# Tuning the volume per atom of TiO2 (P6_422) by adjusting the biaxial strain in the (0001) plane

For TiO2 (P6_422), the aim is a volume per atom of 19.01 Å³ within 0.03 Å³. The biaxial strain in the (0001) plane is varied, and each setting is calculated with LDA in CP2K. Only the settings -3, -2, -1 and 0 % were available for the runs.

At 0 %, the starting point, the result is 19.09 Å³. With the value too high, the choice of the next setting follows from the fact that stretching a crystal usually gives it more volume. Accordingly, -2 % is tried next, and it yields 18.81 Å³.

Drawing a straight line through the two most recent points gives roughly -0.6 % for the target. The closest setting we can use is -1 %, and it yields 18.95 Å³. Between -1 % and 0 % the result passes the target of 19.01 Å³, but neither of these neighbouring settings lands within the tolerance. The best available result is 18.95 Å³, from -1 %. Linear interpolation places the target at roughly -0.6 %.